Which pressure brings the volume per atom of TaVO5 (P2/m) to 12.23 Å³, within 0.07 Å³? Calculations with vdW-DF-cx in SIESTA can answer this. No settings other than 0, 2.5, 5 and 10 GPa can be used for the runs.

At 0 GPa, the calculation gives 12.53 Å³. At this point the result is too high. It is known that pressure lowers the volume per atom, so the search moves to 5 GPa. This gives 11.94 Å³. Drawing a straight line through the two most recent points puts the target near 2.5 GPa, so the next run is at 2.5 GPa, the closest setting available, and it yields 12.20 Å³. The result is within the tolerance, which ends the search after three runs.